Finding the biaxial strain in the (001) plane that gives ZnS (zinc blende) a target mean nearest-neighbour distance

This workflow looks for the biaxial strain in the (001) plane that brings the mean nearest-neighbour distance of ZnS (zinc blende) to 2.336 Å, with a tolerance of 0.001 Å. The calculations use Stillinger-Weber in LAMMPS 22 Jul 2025. The set of settings for which runs can be carried out is fixed to -2, -1, 0, +1 and +2 %.

The first run, at 0 %, gives 2.341 Å. The current result is too high. Since stretching a crystal usually moves its atoms apart, the next setting is chosen on the side that corrects this, which is -2 %. It gives 2.331 Å.

A linear estimate from the last two results places the target near -1.0 %. The next run is therefore at -1 %, the closest setting available, and it gives 2.336 Å. This value matches 2.336 Å within the tolerance, which ends the search.